We look for the biaxial strain in the (001) plane that gives ZrVSiGe (Pmm2) a Fermi velocity of 2.98 ×10⁵ m/s, within 0.02 ×10⁵ m/s, using PBEsol calculations in VASP. The available runs cover -2.4, -1.2, 0, +1.2 and +2.4 % and nothing in between.

Starting from 0 %, the calculation gives 3.06 ×10⁵ m/s.

To see which way the value moves after a first result that is too high, we add a run at -2.4 % and obtain 2.81 ×10⁵ m/s.

A straight line through the last two runs reaches the target at about -0.8 %. The nearest available setting is -1.2 %, which gives 2.97 ×10⁵ m/s.

This lies close enough to the target to end the search.